This exercise finds the number of layers giving HfSe2 (CdI2 type) an electron affinity of 5.033 eV, within 0.005 eV. All runs are r2SCAN+rVV10 calculations in the unnamed plane-wave code. The choice of settings is limited to 1, 2, 3 and 4 layers.

We start at 1 layer and obtain 4.942 eV.

The first result, taken at an end of the range, was too low. This leaves only one direction open. Running with 2 layers gives 5.003 eV.

The step helped but was too small. At 3 layers the result is 5.034 eV.

The value is close enough to the target, so the search ends after three runs.

For reference, the runs described so far appear below in the order they were made.

```
layers  electron affinity (eV)
1                        4.942
2                        5.003
3                        5.034
```